## Setting the volume per atom of TaWC2 (P3m1) through the strain along [1-100] under uniaxial stress

The question here is at which strain along [1-100] under uniaxial stress the volume per atom of TaWC2 (P3m1) reaches 13.31 Å³, within 0.01 Å³. I answered it with r2SCAN calculations in VASP. Keep in mind that we can run it at -3.6, -2.4, -1.2 and 0 %, and at no other setting.

Starting at 0 %, the result was 13.38 Å³. Up to now the value is too high. It is known that stretching a crystal usually gives it more volume. Following that, the search moves on to -1.2 %, where the result is 13.34 Å³. A linear estimate from the last two runs gives about -2.1 %. The next run was therefore at -2.4 %, the nearest available setting, with a result of 13.31 Å³. That meets the target within the tolerance, so there was no need to go further. In all, the search used three runs.